Which biaxial strain in the (10-10) plane gives Al3As2P (P3m1) a volume per atom of 21.636 Å³, within 0.060 Å³? This is determined with PET-OMat-S+D3(BJ) in UPET. Runs are possible only at the following settings: -2, -1, 0, +1 and +2 %.

The first run, at 0 %, gives 21.890 Å³.

The value so far is too high. Since stretching a crystal usually gives it more volume, the next run uses -1 %, which gives 21.610 Å³.

This meets the target within the tolerance. The search ends after two runs.

Interpolation between the runs puts exactly 21.636 Å³ at about -0.91 %.